Among 11 crystals that contain calcium, one with an electronic permittivity of 3.705, within 0.030, is sought. Calculations use r2SCAN+D3(BJ) in the unnamed plane-wave code, one candidate per run. The table lists the band gap of every candidate, taken from earlier calculations.

```
candidate     structure  band gap (eV)
CaClF            P4/nmm          6.277
Ca2AlAgS4         I-42m          2.472
Sr4CaO5            I4/m          3.864
CaSnO3              R-3          3.852
CaMgSn2O6            R3          3.529
Ba2SrCaNb2O9      P-3m1          3.449
BaSrCa2Nb2O9      P-3m1          3.622
CaTiO3              R3c          3.179
CaO           rock salt          4.196
CaMgAlAgS4          I-4          2.736
SrCa3Nb2O9        P-3m1          3.507
```

Among crystals that contain calcium, a larger band gap has mostly gone with a lower electronic permittivity in earlier results. The search uses this to choose candidates.

Candidate one, Sr4CaO5, yields 3.529.

BaSrCa2Nb2O9 follows, chosen for its smaller band gap of 3.622 eV. Result: 3.710.

The target is met within the tolerance, and this crystal ends the search.